# Selecting among crystals of three elements by volume per atom

Among 10 crystals of three elements, one with a volume per atom of 11.4 Å³, within 0.6 Å³, is sought. Calculations use WC in SIESTA, one candidate per run.

Each candidate's mean atomic mass is known in advance:

| candidate | mean atomic mass (u) |
|---|---|
| Hf4C3N (Pm-3m) | 95.5 |
| Ga4AsP3 (Pm) | 55.8 |
| Nb3N2O3 (Cmc2_1) | 44.3 |
| Cd3PbTe4 (P-43m) | 131.9 |
| Li2As2C (I4/mmm) | 35.1 |
| ScNbB4 (P6/mmm) | 30.2 |
| Ni2PdSb4 (C2/m) | 101.5 |
| LiCoSe2 (R-3m) | 56.0 |
| Ga4As3P (P-43m) | 66.8 |
| MgZnO2 (P-6m2) | 30.4 |

In earlier results for crystals of three elements, the mean atomic mass and the volume per atom mostly rise together. A candidate with a higher mean atomic mass is therefore expected to have a larger volume per atom. Starting with Hf4C3N, the calculated volume per atom is 12.1 Å³. The result is above target. Next is Ga4As3P, with a lower mean atomic mass of 66.8 u, giving 22.6 Å³. The rule of thumb fails for Ga4As3P: its result is further from the target. Factors besides mean atomic mass play a part. ScNbB4 follows, chosen for its lower mean atomic mass of 30.2 u. Result: 9.4 Å³. From a straight line through the last two points, the target lies at a mean atomic mass of roughly 35.7 u. Li2As2C, with 35.1 u, comes closest and gives 26.8 Å³. MgZnO2 follows, chosen for its lower mean atomic mass of 30.4 u. Result: 11.2 Å³. That meets the target within the tolerance. This crystal is the one sought, and the search ends here.